At which pressure the density of LiI (rock salt) comes to 4.40 g/cm³, within 0.02 g/cm³, is settled here by calculations with r2SCAN in GPAW. Only the settings 0, 1, 2 and 3 GPa were available for the runs.

First, 0 GPa is tried, giving 4.05 g/cm³. It is known that pressure raises the density. With the present value too low, the next run therefore uses 2 GPa, which yields 4.39 g/cm³. With this value inside the tolerance, the search is complete after two runs.